Calculations with PBEsol, run in the unnamed plane-wave code, can tell us at which strain along [0001] under uniaxial stress the density of ScInN2 (R-3m) comes to 6.67 g/cm³, within a tolerance of 0.01 g/cm³. The calculations can only be carried out at a fixed set of settings, namely -2.25, -1.5, -0.75 and 0 %.

A first calculation at 0 % yields 6.58 g/cm³. It is known that stretching a crystal usually lowers its density. Because the result obtained so far is too low, the next run uses −1.5 %, and it yields 6.64 g/cm³. Drawing a straight line through the two most recent results points to about −2.25 %. We take the closest setting, −2.25 %, and get 6.67 g/cm³. The value now falls within the accepted range around the target, so the search is complete after three runs.

Here are the same runs again, set out in a table in the sequence in which they were done.

```
strain (%)  density (g/cm³)
0                      6.58
−1.5                   6.64
−2.25                  6.67
```